## Selecting from crystals that contain oxygen by volume per atom

Which of the 14 crystals that contain oxygen reaches a volume per atom of 13.92 Å³, within 0.30 Å³, follows from calculations with PBEsol in Quantum ESPRESSO, run for one candidate at a time. Below, the table shows the mean atomic mass of each candidate, available beforehand.

| candidate | structure | mean atomic mass (u) |
|---|---|---|
| YScO3 | P3m1 | 36 |
| VRuO4 | Cmmm | 36 |
| V2GaAgO6 | P4/mmm | 38 |
| RbBrO3 | R3m | 43 |
| Mg2GeSnO6 | C2/m | 34 |
| TaNb3O8 | Cmmm | 49 |
| Ca3HfTiO7 | I4mm | 38 |
| SrHf2Si6PbO18 | P312 | 40 |
| Sr2TaAlO6 | P4/mmm | 48 |
| Ba2Hf2S3O3 | Fmmm | 78 |
| CaNb2PbO6 | P4mm | 53 |
| BaCaZrHfO6 | Pmmm | 54 |
| Ba2SrZr2Nb2O12 | R-3m | 49 |
| Mg2Al3GaO8 | R-3m | 23 |

Earlier results for crystals that contain oxygen show that those with a higher mean atomic mass mostly have a larger volume per atom. This guides the choice of candidates.

The first candidate is CaNb2PbO6. Its volume per atom is 13.00 Å³.

The result falls short of the target. The search moves to a higher mean atomic mass and takes BaCaZrHfO6 (54 u), which gives 14.00 Å³.

With this match, the search concludes after two runs.